Using LDA in SIESTA 5.4.2, we calculate the band gap of 11 films that contain aluminium, one at a time, until we find one at 1.4 eV within 0.1 eV. Here are the values of mean nearest-neighbour distance for the candidates, known from earlier calculations.

```json
[
  {"candidate": "Al2S3(10-10)", "crystal structure": "R-3c", "film": "7.0 Å", "mean nearest-neighbour distance (Å)": 2.2579},
  {"candidate": "Mg2Al3Cu2Ge(001)", "crystal structure": "–", "film": "14 Å, Ge at the surface", "mean nearest-neighbour distance (Å)": 2.4980},
  {"candidate": "AlGaAsN(11-20)", "crystal structure": "P3m1", "film": "5.3 Å", "mean nearest-neighbour distance (Å)": 2.0122},
  {"candidate": "Mg2TiAl3Cu2(001)", "crystal structure": "–", "film": "14 Å, Ti at the surface", "mean nearest-neighbour distance (Å)": 2.5260},
  {"candidate": "AlP(11-20)", "crystal structure": "wurtzite", "film": "5.8 Å", "mean nearest-neighbour distance (Å)": 2.3293},
  {"candidate": "Mg2Al3CdCu2(001)", "crystal structure": "–", "film": "14 Å, Cd at the surface", "mean nearest-neighbour distance (Å)": 2.5400},
  {"candidate": "Al4PN3(11-20)", "crystal structure": "P3m1", "film": "6.5 Å", "mean nearest-neighbour distance (Å)": 1.8816},
  {"candidate": "Al2Ga2In2As3P3(100)", "crystal structure": "–", "film": "8 Å, P at the surface", "mean nearest-neighbour distance (Å)": 2.4128},
  {"candidate": "AlGaInAs3(100)", "crystal structure": "–", "film": "8 Å, As at the surface", "mean nearest-neighbour distance (Å)": 2.4720},
  {"candidate": "Al5Fe2Ni7(110)", "crystal structure": "–", "film": "14 Å, Fe at the surface", "mean nearest-neighbour distance (Å)": 2.4054},
  {"candidate": "Ti2Al5Ni7(110)", "crystal structure": "–", "film": "14 Å, Ti at the surface", "mean nearest-neighbour distance (Å)": 2.4402}
]
```

Earlier results show that, for films that contain aluminium, the band gap is mostly smaller where the mean nearest-neighbour distance is larger. This is the rule we use to pick candidates. We begin with Ti2Al5Ni7(110), which gives 0.0 eV. That is too low, so next we take a crystal with a smaller mean nearest-neighbour distance: AlGaAsN(11-20), whose mean nearest-neighbour distance is 2.0122 Å. It gives 0.9 eV. The result is below the target. We therefore move to a smaller mean nearest-neighbour distance and try Al4PN3(11-20) (1.8816 Å), which gives 1.5 eV. With that, this crystal meets the target of 1.4 eV, and no further candidates need checking.